The mean nearest-neighbour distance of Si3Ge3SnC (Cm) should come to 2.195 Å, within 0.002 Å. The question is which biaxial strain in the (001) plane achieves this, and PBEsol calculations in VASP settle it. The calculations could be run only at -1.5, 0, +1.5 and +3 %.

A first run at 0 % returns 2.181 Å. The value stands too low at this point. Because stretching a crystal usually moves its atoms apart, the right move is clear. The search goes to +1.5 %. There it finds 2.194 Å. That counts as a match for 2.195 Å. The search stops after two runs.